**Which of the crystals that contain manganese comes closest to the wanted density**

The search concerns 12 crystals that contain manganese. The aim is to find one with a density of 6.5 g/cm³ ± 0.2 g/cm³, calculating the candidates one at a time with PBEsol in VASP 6.6.1. The table gives the known mean atomic mass for every candidate.

```
candidate   structure  mean atomic mass (u)
MnAlBi2O6        Amm2                  59.6
V2MnCuS7           C2                  40.4
ZrMn4Al8       I4/mmm                  40.5
TiMn2SnO6          R3                  37.2
Mn5Ni4Pt       P4/mmm                  70.5
ZrMnIn2Te4      I-42m                 110.8
MnFe7B4          Cmm2                  40.8
MnFeNiPd         P3m1                  69.0
TiMnAlPt        F-43m                  81.2
TiMnPb2O6      P4/mmm                  61.3
MnHgTeSe         P3m1                 115.5
MnFe3            Cmmm                  55.6
```

Previous results for crystals that contain manganese relate the two properties. Those with a higher mean atomic mass mostly have a higher density, and this directs the choice.

Starting with ZrMnIn2Te4, the result is 6.2 g/cm³.

The result falls short of the target. The next candidate should have a higher mean atomic mass, and MnHgTeSe, at 115.5 u, is chosen. It yields 6.6 g/cm³.

This crystal is the one sought, and the search ends.